### Tuning the band gap of SiO2 (Fd-3m) through the pressure

For SiO2 (Fd-3m), the band gap is to be brought to 5.481 eV, within 0.005 eV, by varying the pressure. Calculations with PBE in VASP supply the values. Runs can be performed at 0, 1.5, 3 and 4.5 GPa and at no other settings.

A first calculation at 0 GPa yields 5.368 eV. A value too low at the extreme setting leaves settings on one side only. Of these, 1.5 GPa comes next. Its result is 5.410 eV.

By a linear estimate from the two most recent runs, the target lies at about 4.0 GPa. At 4.5 GPa, the nearest available setting, the result is 5.478 eV. The target was 5.481 eV. This result is within the tolerance, so no further run is needed.